The minimum direct gap of Cu2O (Pn-3m) as a function of thickness of a film with (111) faces

We ask at which thickness of a film with (111) faces the minimum direct gap of Cu2O (Pn-3m) reaches 0.80 eV, within 0.02 eV, and answer with PBEsol calculations in GPAW. Runs are available at 4.9, 7.3, 9.8 and 12.2 Å and at no other setting.

The first run, at 7.3 Å, gives 0.60 eV.

The value lies below the target. With only one run, the direction is unclear, so a second run at 12.2 Å follows and gives 0.49 eV.

This step goes in the wrong direction. We switch to 4.9 Å, on the opposite side, and obtain 0.81 eV.

With this the search reaches 0.80 eV within the tolerance and stops.